Question: at which biaxial strain in the (11-20) plane does the mean nearest-neighbour distance of MgCdSeS (P3m1) reach 2.5408 Å, within 0.0005 Å? Answered by calculations with PBEsol in VASP. Available settings for the runs: 0, +0.5, +1 and +1.5 %. No other values can be run.

At 0 % the first run gives 2.5336 Å. So far the value is too low. The next run uses +1 %, chosen because stretching a crystal usually moves its atoms apart. It gives 2.5406 Å. That meets the target 2.5408 Å within tolerance. Search stopped after two runs.